The aim was to identify the pressure at which Nb4VC5 (R-3m) has a lattice parameter c of 38.1626 Å, within 0.0200 Å. To this end, PET-MAD-S 1.6 calculations were carried out with UPET. The available settings are restricted to 0, 2, 4 and 6 GPa.

The search was started at 2 GPa, where 38.2215 Å was found. The value obtained so far was too high. Since pressure usually shortens the lattice parameters, the search moved to 4 GPa, which gave 38.1138 Å. The search ends without a suitable setting. The target of 38.1626 Å lies between the results for the neighbouring settings 2 GPa and 4 GPa, but neither of them is within the tolerance. The closest result, 38.1138 Å, is obtained with 4 GPa. Linear interpolation between the two results places the target at approximately 3.1 GPa.